## Screening crystals that contain lead for a chosen bulk modulus

The task: find which of 10 crystals that contain lead reaches a bulk modulus of 16.44 GPa, within 4.00 GPa, calculating one candidate at a time with PBE in VASP.

The table lists the formation energy of each candidate from earlier calculations.

| candidate | structure | formation energy (eV/atom) |
|---|---|---|
| SnPb2SeS2 | Cm | -0.50 |
| Cs2HgPbF6 | P4/mmm | -2.26 |
| SnPb3Te4 | P4/mmm | -0.38 |
| Mg2PbO4 | spinel | -1.95 |
| LaPb3 | Cu3Au type | -0.45 |
| CsPbI2Cl | Pmmm | -1.25 |
| ZrSnPb2O6 | P4/mmm | -1.92 |
| CdPbSe2 | R-3m | -0.52 |
| K2Pb2SbP | P3m1 | -0.28 |
| Ba2TiPbO6 | Fm-3m | -2.38 |

Among crystals that contain lead, a higher formation energy mostly goes with lower values of bulk modulus, according to earlier results. The search uses this. Calculated first, Cs2HgPbF6 gives 42.52 GPa. The value is too high, so ZrSnPb2O6 is tried next for its higher formation energy of -1.92 eV/atom. It gives 152.48 GPa. The result for ZrSnPb2O6 moved away from the target, against the rule of thumb, so the formation energy is not all that counts. The search goes on. With the result too high, K2Pb2SbP is selected for its higher formation energy (-0.28 eV/atom). Its calculated value is 19.08 GPa. That meets the target of 16.44 GPa, and the search stops after three runs.